This memo covers a search through 11 crystals of space group Cm for a longitudinal speed of sound of 4.171 km/s, with a tolerance of 0.100 km/s. I run r2SCAN calculations in VASP 6.6.1 on one candidate at a time.

I collected the volume per atom of the candidates from earlier calculations in the following table.

```json
[
  {"candidate": "Ga4Te2Se3S", "volume per atom (Å³)": 28.3},
  {"candidate": "GaIn2AsP2", "volume per atom (Å³)": 24.7},
  {"candidate": "Mg2TeS", "volume per atom (Å³)": 27.6},
  {"candidate": "In3SbAsP", "volume per atom (Å³)": 29.6},
  {"candidate": "Ga3SbAsP", "volume per atom (Å³)": 23.7},
  {"candidate": "Mg4TeS3", "volume per atom (Å³)": 25.0},
  {"candidate": "Al3SbAsP", "volume per atom (Å³)": 24.1},
  {"candidate": "Ga4Te2SeS3", "volume per atom (Å³)": 26.8},
  {"candidate": "GaAgHg2SeS3", "volume per atom (Å³)": 24.6},
  {"candidate": "B3SbAsP", "volume per atom (Å³)": 14.3},
  {"candidate": "AlGa2InSb4", "volume per atom (Å³)": 30.5}
]
```

Earlier results for crystals of space group Cm show that those with a larger volume per atom mostly have a lower longitudinal speed of sound. This relation guides the choice among the candidates.

The first calculation, for B3SbAsP, gives a longitudinal speed of sound of 7.779 km/s. Since the result is above the target, I picked a crystal with a larger volume per atom: Mg2TeS, at 27.6 Å³. It gives 4.627 km/s. Linear estimate from the last two results: a volume per atom of about 29.5 Å³. Nearest remaining candidate: In3SbAsP, with 29.6 Å³. Result: 4.159 km/s. That is within tolerance of the target, so this is the crystal the search was for.